The question here is which thickness of a film with (001) faces brings the work function of Al2Cu2Pt (C2/m) to 3.895 eV, within 0.003 eV. We answer it with PBE calculations in CP2K 2026.2. Runs are possible at 4.5, 8.9, 13.4 and 17.8 Å, and at no other settings.

The first run, at 13.4 Å, gives 3.904 eV.

That is too high, and a single run does not show which way to go, so the next run is at 4.5 Å. It gives 4.154 eV.

Since the value drifted further from the target, we switch to the other side, at 17.8 Å, and get 3.897 eV.

This is close enough to the target of 3.895 eV, and the search stops.